Calculations with PBE in GPAW 26.7.0 tell us at which biaxial strain in the (10-10) plane the band gap of In2O3 (R-3c) equals 1.01 eV within 0.01 eV. The available runs use -1, -0.5, 0, +0.5 and +1 %, and nothing lies in between.

The first run, at 0 %, gives 0.96 eV. We need a second point, because the value is too low and one run does not show the way. At -0.5 % we get 0.99 eV. A linear estimate gives about -0.83 %. Since -1 % is the nearest available setting, we run it and get 1.01 eV. This meets the target of 1.01 eV within the tolerance, after three runs in total.